Using LDA in VASP 6.6.1, we calculate the mean nearest-neighbour distance of 14 crystals that contain tantalum one by one until one comes within 0.03 Å of 2.48 Å. We already have the mean atomic mass for each candidate, so we list it here:

```
candidate     structure  mean atomic mass (u)
TaO2             rutile                  71.0
Zr2HfTaNb4W4       Pmm2                 137.4
TaO2           I4_1/amd                  71.0
Li2ScTa            Pmm2                  59.9
TaGe3            I4/mmm                  99.7
TaCo            WC type                 119.9
TiTaSi4          P2_1/m                  56.9
TaW2             I4/mmm                 182.9
TiTaN            P4/nmm                  80.9
Ta2GaMo         Heusler                 131.9
TiTaCu2          P4/mmm                  89.0
Ta2NbRuO8          Cmmm                  57.0
Li2TaNbO6        P4/mmm                  38.4
TaW5Mo2          I4/mmm                 161.5
```

Earlier results for crystals that contain tantalum show that those with a higher mean atomic mass mostly have a larger mean nearest-neighbour distance. We use that to pick the next candidate.

First up is Li2ScTa, with a mean nearest-neighbour distance of 2.70 Å. That is too high, so we pick a crystal with a lower mean atomic mass next: Li2TaNbO6, whose mean atomic mass is 38.4 u. It gives 2.10 Å. A linear estimate from the last two results points to a mean atomic mass of roughly 52.0 u. The closest remaining candidate is TiTaSi4, at 56.9 u, which gives 2.49 Å. The result falls inside the tolerance, so this crystal is the one we were after.